We want the biaxial strain in the (100) plane at which the minimum direct gap of CuBSe2 (I-42d) reaches 1.049 eV, within 0.010 eV, and we find it with PBEsol calculations in the unnamed plane-wave code. Here the calculations cover -4.5, -3, -1.5 and 0 % and no other settings.

Our first try is at 0 %, and it comes out at 1.353 eV. Starting at an end of the range, we get a value that is too high. That leaves one direction to search in. −1.5 % comes next and gives 1.250 eV. Fitting a straight line to the last two results, we land at roughly −4.4 %. The closest setting is −4.5 %, and there we get 1.054 eV. This one lands close enough to 1.049 eV, inside the tolerance, and the search ends.